### Searching among yttrium vacancies for a chosen defect formation energy

The aim of this search is to find which of 13 yttrium vacancies has a defect formation energy of 9.5 eV, within 0.5 eV. The defect formation energy is calculated with r2SCAN in VASP for one candidate at a time.

Earlier calculations give the outward shift of the neighbours for each candidate, as shown in the following table.

| candidate | crystal structure | defect | mean outward shift of neighbours (Å) |
|---|---|---|---|
| YRu3B2 | P6/mmm | Y vacancy, cell of 35 atoms | −0.015 |
| YAlO3 | Imma | Y vacancy, cell of 39 atoms | 0.126 |
| La2LuY3O9 | P3m1 | Y vacancy (site 3 of 3), cell of 44 atoms | 0.258 |
| YGa2 | P6/mmm | Y vacancy, cell of 23 atoms | 0.003 |
| YB4 | P4/mbm | Y vacancy, cell of 39 atoms | 0.001 |
| YScAl2N4 | P2/m | Y vacancy, cell of 31 atoms | 0.035 |
| YCuAs2 | P4/nmm | Y vacancy, cell of 31 atoms | −0.028 |
| LaYO3 | P3m1 | Y vacancy, cell of 29 atoms | 0.140 |
| YClO | P4/nmm | Y vacancy, cell of 23 atoms | 0.139 |
| YMg | P-6m2 | Y vacancy (next to 3 Mg and 9 Y), cell of 23 atoms | −0.016 |
| Y | hcp | Y vacancy, cell of 35 atoms | 0.018 |
| YBe2BrN2 | P-6m2 | Y vacancy, cell of 23 atoms | 0.055 |
| YC2 | I4/mmm | Y vacancy, cell of 23 atoms | 0.056 |

Among yttrium vacancies, earlier results show that those with a larger outward shift of the neighbours mostly also have a higher defect formation energy. This trend guided the choice of candidates.

As a starting point, the Y vacancy in LaYO3 is calculated, giving a defect formation energy of 13.9 eV. With the result too high, the Y vacancy in YC2 is chosen next for its smaller outward shift of the neighbours of 0.056 Å. It gives 3.6 eV. A straight line through the last two results puts the target at an outward shift of the neighbours of about 0.104 Å. Of the remaining candidates, the Y vacancy in YAlO3 comes nearest, with 0.126 Å, and it gives 13.6 eV. After three runs, the search stops here. The outward shift of the neighbours of the wanted crystal should lie between 0.056 Å and 0.126 Å, as follows from the results gathered so far and from the rule used to guide the search. No untried candidate has an outward shift of the neighbours in this range, and the nearest value found was 13.6 eV for the Y vacancy in YAlO3.